At which strain along [001] under uniaxial stress does MoTeS (Cm) reach a band gap of 0.47 eV, within 0.02 eV? We answer that by running LDA calculations in CP2K 2026.2. The runs are limited to 0, +1.5, +3 and +4.5 %, with nothing in between.

The first run, at 0 %, gives 0.66 eV. Here the first run already used the outermost setting and landed too high. With only one side left to try, we take +1.5 %, and the result is 0.56 eV. A straight line through the last two runs hits the target at about +2.9 %. The nearest setting we can use is +3 %, which gives 0.46 eV. This result meets the target within the tolerance, and with three runs made, we're finished.